For ZrHf4NbN6 (P3m1), the question is which biaxial strain in the (0001) plane yields an in-plane stress of -6.7 GPa within 1.0 GPa. Calculations with PET-OMat-S, carried out in UPET 0.3.1, provide the answer. It should be kept in mind that the calculations were restricted to -3, -1.5, +1.5 and +3 %.

The first run, at +1.5 %, gives 5.8 GPa.

The current value is too high, and the physics offers a clear guide here: more stretching needs more tensile stress. Following this, the search turns to -3 %, where the value is -12.8 GPa.

The last two runs, joined by a straight line, point to roughly -1.5 %. At -1.5 %, the closest setting available, the value is -6.0 GPa.

That result is close enough to the target, so no further runs are needed. In total the search took three runs.